Crystals that contain lanthanum screened by density of states near the Fermi level

This experiment searches 12 crystals that contain lanthanum for a density of states near the Fermi level of 0.715 states/eV per atom, with a tolerance of 0.040 states/eV per atom. The density of states near the Fermi level of each candidate is obtained separately with LDA in Quantum ESPRESSO. Earlier calculations give the following values of volume per atom for the candidates.

```
candidate          volume per atom (Å³)
LaY (WC type)                    31.422
LaCu (Pnma)                      22.441
LiLaCdSb2 (Pmmm)                 24.407
LaMg2 (P6_3/mmc)                 25.677
LaAu (CsCl type)                 24.891
LaPd2As2 (I4/mmm)                18.672
LaCu (CsCl type)                 22.189
LaCu5 (P6/mmm)                   14.586
La2ScTa (Pmm2)                   24.536
LaNi2Si2 (I4/mmm)                15.521
LiLa (CsCl type)                 26.260
LaIr2Si2 (I4/mmm)                16.926
```

Earlier results for crystals that contain lanthanum show that those with a larger volume per atom mostly have a higher density of states near the Fermi level. This guides the choice of candidates. LiLa is calculated first, giving a density of states near the Fermi level of 1.469 states/eV per atom. Since the value lies above the target, LaIr2Si2 is chosen for its smaller volume per atom of 16.926 Å³. Its result is 0.389 states/eV per atom. On a linear estimate the target corresponds to a volume per atom of about 19.743 Å³. Among those left, LaPd2As2 lies closest with 18.672 Å³. Its result is 0.309 states/eV per atom. Against the rule of thumb, LaPd2As2 lies further from the target than before. The volume per atom evidently does not decide the matter alone, and the search goes on. Since the value lies below the target, LaCu (Pnma) is chosen for its larger volume per atom of 22.441 Å³. Its result is 0.687 states/eV per atom. This crystal meets the target of 0.715 states/eV per atom, which concludes the search after four runs.